For NaSc2AgTe4 (P4/mmm), the question is which share of Te replaced by Se brings the volume per atom to 22.61 Å³ within 0.30 Å³. Calculations with r2SCAN in VASP were used to find out. The calculations were limited to the settings 0, 25, 50, 75 and 100 %. Any answer therefore refers to one of these values rather than to a point in between.

A first run was made at 25 %, and the result is 25.40 Å³. This is too high. One result is not enough to tell which way to move, so a second run was done at 0 %, and it gives 26.69 Å³. A linear estimate based on the last two runs gives about 79 %. The nearest available setting is 75 %, and there the result is 22.77 Å³. As this falls within the tolerance, no further runs were needed.